For SiGe2SnO8 (Cmm2), we search for the biaxial strain in the (001) plane that brings the in-plane stress to -3.19 GPa within 0.70 GPa. Each run is a PBE calculation in VASP. The choice is limited to -2, -1, +1 and +2 %. Runs at other settings are not possible.

The first run, at +1 %, gives 3.06 GPa. The result so far is too high, and more stretching needs more tensile stress. On that basis the search continues with -2 %, which returns -7.50 GPa. From the last two runs, a linear estimate gives about -0.8 %. At -1 %, the nearest available setting, the result is -3.57 GPa. That is close enough to the target of -3.19 GPa, and the search stops after three runs.